The aim is to find, among 9 crystals of space group P-6m2, a crystal whose maximum zone-centre phonon frequency without LO shift is 201.39 cm⁻¹ to within 20.00 cm⁻¹. The maximum zone-centre phonon frequency without LO shift was computed with MACE-MPA-0 in MACE, one candidate at a time.

Below, the candidates are listed together with their volume per atom from earlier calculations.

| candidate | volume per atom (Å³) |
|---|---|
| MnCoSeS | 15.9 |
| GaIn2TlTe6 | 35.5 |
| Cd2AsI | 28.5 |
| CoIrRu2 | 13.4 |
| Sc2CuPbO6 | 12.8 |
| NbCo6W | 11.9 |
| Ba6SiTeN2 | 32.0 |
| CaPbO2 | 16.2 |
| Nb4N2O | 13.0 |

For crystals of space group P-6m2, earlier results indicate that the maximum zone-centre phonon frequency without LO shift is mostly lower where the volume per atom is larger. The choice of candidates follows this trend.

For the first candidate, NbCo6W, the calculation yields a maximum zone-centre phonon frequency without LO shift of 265.15 cm⁻¹.

The value lies above the target. A crystal with a larger volume per atom is therefore next: MnCoSeS, whose volume per atom is 15.9 Å³. It gives 199.51 cm⁻¹.

This crystal satisfies the target of 201.39 cm⁻¹, which ends the search.